Here the task is to find which pressure gives RuPbO3 (cubic perovskite) a mean nearest-neighbour distance of 2.1267 Å, within 0.0020 Å, and PBE calculations in GPAW do the work. What we have to work with is a fixed set of settings, namely 0, 2.5, 5, 7.5 and 10 GPa.

Beginning at 2.5 GPa, the result is 2.1461 Å. What we have so far is too high. Physics helps here: pressure usually brings the atoms closer together. Following that, the next setting is 7.5 GPa, and it gives 2.1268 Å. That meets the target. At 7.5 GPa we have 2.1268 Å, and it took two runs to get there.